Picking from crystals that contain calcium by bulk modulus

Which of these 10 crystals that contain calcium reaches a bulk modulus of 128 GPa within 2 GPa? Running them in turn with PBEsol in SIESTA.

Known from earlier runs: the formation energy of each candidate. See the table.

| candidate | formation energy (eV/atom) |
|---|---|
| CaHfSO2 (P4/mmm) | -2.8166 |
| CaLiMg2 (P4/mmm) | -0.0717 |
| CaLi4CdSn2 (R-3m) | -0.4381 |
| CaMg2Bi2 (P-3m1) | -0.5746 |
| Ca3SnSe4 (Pm-3m) | -1.7445 |
| Ca3Te2Se (P-6m2) | -1.7632 |
| Ca6SiGeN2 (Fm-3m) | -0.9152 |
| CaLi4CdSi2 (R-3m) | -0.2493 |
| CaCuSi (P-62m) | -0.3176 |
| SrCa (Pmma) | 0.0159 |

Among crystals that contain calcium, earlier results link a higher formation energy to a lower bulk modulus in most cases. The choice follows this.

First calculation, CaLi4CdSn2: 37 GPa. This is below the target, so a crystal with a lower formation energy is next: CaHfSO2, with -2.8166 eV/atom. It gives 129 GPa. The crystal we looked for is found. The search ends.